Question: at which pressure does the minimum optical phonon frequency of InAlSb2 (P-4m2) reach 53.6 cm⁻¹, within 1.0 cm⁻¹? Calculations with r2SCAN in VASP 6.6.1 answer it. Runs are possible only at 0, 2, 4 and 8 GPa.

The first run, at 2 GPa, gives 49.5 cm⁻¹. The result falls short of the target. With one run the direction is unknown, so the next run uses 8 GPa, which gives 31.3 cm⁻¹.

A straight line through the last two runs reaches the target near 0.6 GPa. The nearest available setting is 0 GPa, which gives 53.8 cm⁻¹. This lies within the tolerance, so the search ends after three runs.

This table collects the runs described above and keeps their original order.

```
pressure (GPa),min. optical phonon at Γ (cm⁻¹)
2,49.5
8,31.3
0,53.8
```